Finding the thickness of a film with (100) faces that gives PbO2 (rutile) a chosen band gap

This section searches for the thickness of a film with (100) faces that brings the band gap of PbO2 (rutile) to 0.93 eV, to within 0.03 eV, using N12 calculations in VASP. Calculations can be run only at the settings 5, 7.5, 10 and 12.5 Å, so the answer has to be taken from among these values.

Starting at 7.5 Å, the calculation gives 0.58 eV. This is too low. With only one run, the direction is not yet known, so a second run is made at 5 Å. It gives 0.94 eV. This is close enough to the target to fall within the tolerance, and the search finishes with two runs.